AlGa4As3P2 (R3m): adjusting biaxial strain in the (0001) plane to reach a required mean nearest-neighbour distance

In this example, runs with GFN1-xTB in tblite are made at different settings of biaxial strain in the (0001) plane until the mean nearest-neighbour distance of AlGa4As3P2 (R3m) lies within 0.001 Å of 2.437 Å. Only the settings -2.25, -1.5, -0.75 and 0 % can be computed.

The search starts at -0.75 %. The result there is 2.430 Å. So far the value is too low. It is known that stretching a crystal usually moves its atoms apart. The search therefore moves to 0 %, with the result 2.437 Å. The target is reached within the tolerance after two runs, and the search ends here.